Among 12 films that contain gallium, the question is which has an ionisation energy of 7.77 eV, within 0.09 eV. To answer it, candidates are calculated in turn with PBE in GPAW. All structures were first relaxed with PBEsol. Only then were the listed properties calculated, with a different method.

The following table collects the band gap of the candidates from earlier calculations.

```
candidate         crystal structure    film  band gap (eV)
AlGaIn2P4(010)                   Cm  10.0 Å          1.474
GaInSb2(11-20)                 P3m1   6.7 Å          0.526
GaPO4(100)                      I-4   4.9 Å          3.084
AlGaInAs3(11-20)               P3m1   6.2 Å          0.345
AlGa2As2P(11-20)               P3m1   5.9 Å          0.298
Ga3AsP2(11-20)                 P3m1   5.8 Å          0.329
Ga3SbAs2(100)                 I-4m2   8.2 Å          0.740
GaInSbN(11-20)                 P3m1   3.9 Å          1.511
Ga2O3(0001)                    R-3c  13.4 Å          2.784
AlGaAsN(11-20)                  R3m   3.5 Å          2.223
GaInO3(001)                    C2/m  11.8 Å          0.566
ZnGaPS(11-20)                   R3m   5.7 Å          1.214
```

Within films that contain gallium, the ionisation energy has mostly been higher where the band gap is larger, according to earlier results. This rule, limited to films that contain gallium, steers the choice of candidates.

We begin with GaInSbN(11-20). Its ionisation energy comes out as 4.75 eV. That is too low, so the next candidate has a larger band gap: GaPO4(100), with 3.084 eV. It gives 7.80 eV. This crystal is the one that was looked for, so the search ends here.